Which pressure brings the volume per atom of Co2NiPdPt2 (C2/m) to 12.524 Å³, within 0.020 Å³? EAM calculations in LAMMPS are made at several settings to find out. The available settings are limited to 0, 1.5, 3 and 6 GPa.

A first calculation at 0 GPa yields 12.855 Å³. So far the value was too high. The next setting, 1.5 GPa, lies on the side indicated by the fact that pressure lowers the volume per atom. Its result was 12.769 Å³. A straight line through the last two runs reaches the target at about 5.8 GPa. The nearest available setting, 6 GPa, gives 12.523 Å³. The target of 12.524 Å³ is met within the tolerance, and the search is complete.